The runs below search for the biaxial strain in the (001) plane that gives CsSnI2Br (P4/mmm) a mean nearest-neighbour distance of 3.2246 Å, allowing 0.0020 Å either way. They were done with PET-OMAD-S in UPET. The settings covered by the runs are -1.5, -0.75, 0, +0.75 and +1.5 %. No other settings can be checked with this data.

A first run is made at 0 %. It gives 3.2138 Å.
So far the value is too low. It is known that stretching a crystal usually moves its atoms apart. This points to +0.75 % as the next setting, and the run there gives 3.2239 Å.
That lies close enough to the target of 3.2246 Å, so no further runs are needed.